# A target volume per atom among crystals of the WC type that contain tungsten

We look for a crystal among 9 crystals of the WC type that contain tungsten whose volume per atom is 17.40 Å³, to within 0.30 Å³. Each candidate is calculated in turn, using PBE in VASP. Below, the candidates are listed with their known mean atomic mass.

```
candidate,mean atomic mass (u)
CuW,123.69
CrW,117.92
TbW,171.38
LiW,95.39
WBi,196.41
WTe,155.72
WGe,128.24
HfW,181.17
ScW,114.40
```

Within crystals of the WC type that contain tungsten, the mean atomic masses and volumes per atom from earlier results mostly rise together. A higher mean atomic mass thus points to a larger volume per atom. This guides which candidate is tried next.

First, CuW is calculated. The result is 14.41 Å³. The result falls short of the target. So we choose TbW, whose mean atomic mass is higher at 171.38 u. Its result is 21.06 Å³. The target is estimated at a mean atomic mass of about 145.13 u by a straight line through the last two points, and WTe, with 155.72 u, is the closest remaining choice. It gives 20.64 Å³. The value is above the target. The next candidate needs a lower mean atomic mass. WGe has 128.24 u and gives 16.09 Å³. After four runs, the screening stops without a suitable crystal. The wanted mean atomic mass should lie between 128.24 u and 155.72 u, given the results and the rule that guided the search. No candidate left to try falls inside this window. The nearest value came from WGe, with 16.09 Å³.